Goal: a maximum zone-centre phonon frequency without LO shift of 875.80 cm⁻¹, with a tolerance of 30.00 cm⁻¹. Candidates: 14 crystals of three elements. Method: PBEsol in VASP, one crystal per run. Already at hand is the mean atomic mass of every candidate:

| candidate | structure | mean atomic mass (u) |
|---|---|---|
| ZrSi2N3 | P-3m1 | 31.6 |
| Ag2HgBi | F-43m | 156.3 |
| LiInS2 | R3m | 46.5 |
| Cd2AuSn | F-43m | 135.1 |
| TaNb2C3 | P-3m1 | 67.1 |
| Zr3Si3N8 | R-3m | 33.6 |
| Si3GeO8 | Pmmm | 23.7 |
| NaCdF3 | cubic perovskite | 38.5 |
| AuRhSn2 | P-3m1 | 134.3 |
| TaVC2 | P4/mmm | 64.0 |
| Li5PO | F-43m | 11.7 |
| KLiTe | P6_3/mmc | 57.9 |
| SrIn2P2 | P6_3/mmc | 75.8 |
| LiCuS | half-Heusler | 34.2 |

In earlier results on crystals of three elements, mean atomic masses and maximum zone-centre phonon frequencies without LO shift mostly move in opposite directions: a higher mean atomic mass, a lower maximum zone-centre phonon frequency without LO shift. That guides the choice.

The first candidate is NaCdF3. Its maximum zone-centre phonon frequency without LO shift comes out as 461.70 cm⁻¹.

To bring the value up, the next candidate has a lower mean atomic mass: Li5PO (11.7 u). It returns 888.51 cm⁻¹.

Li5PO meets the target with 888.51 cm⁻¹, after two runs.